### The mean nearest-neighbour distance of Pb6SeS5 (C2/m) as a function of pressure

We want to find the pressure at which Pb6SeS5 (C2/m) has a mean nearest-neighbour distance of 2.931 Å, to within 0.007 Å. The calculations use PET-OMAD-S in UPET 0.3.1. Only the settings 0, 2, 4 and 8 GPa can actually be computed here.

The first run, at 0 GPa, gives 2.944 Å. We are too high at the moment. Recall that pressure usually brings the atoms closer together. Following that, we try 4 GPa next, which gives 2.881 Å. Between 0 GPa and 4 GPa lies the answer, so we go to 2 GPa next. The result is 2.910 Å. The target of 2.931 Å lies between the results for 0 GPa and 2 GPa, but neither is within the tolerance. The closest is 0 GPa, with 2.944 Å. A straight line between the two results would reach the target at about 0.8 GPa.